Which biaxial strain in the (001) plane puts the volume per atom of InSe (C2/m) at 25.85 Å³, within 0.01 Å³? Calculations with PBE+D3(BJ) in Quantum ESPRESSO settle it. Runs are only available at -1.5, -1, -0.5 and 0 %.

Starting at 0 %: 25.81 Å³.

The value from the first run, at the edge of the available settings, is too low. That leaves one direction only, and -0.5 % gives 25.83 Å³.

A straight line through the last two runs reaches the target at about -1.00 %. The nearest available setting is -1 %, which gives 25.86 Å³.

That meets the target of 25.85 Å³ within the tolerance, so no further runs are needed.

For reference, here are all the runs in the order they were made.

\begin{tabular}{lr}
\hline
strain (\%) & volume per atom (Å³) \\
\hline
0 & 25.81 \\
-0.5 & 25.83 \\
-1 & 25.86 \\
\hline
\end{tabular}